Goal: the share of P replaced by N at which the volume per atom of BP (zinc blende) reaches 8.09 Å³, within 0.30 Å³. Calculations use PBE in VASP. The choice is limited to 0, 25, 50, 75 and 100 %. Runs at other settings are not possible.

Run 1, at 50 %: 8.77 Å³. This is too high. One run does not show which way to go, so a second run is made at 75 %. It gives 7.39 Å³. 50 % and 75 % are adjacent settings. Their results bracket the target of 8.09 Å³. Neither lies within the tolerance. The nearer one is 50 %, giving 8.77 Å³. The target would be reached at about 62 % on a straight line between them.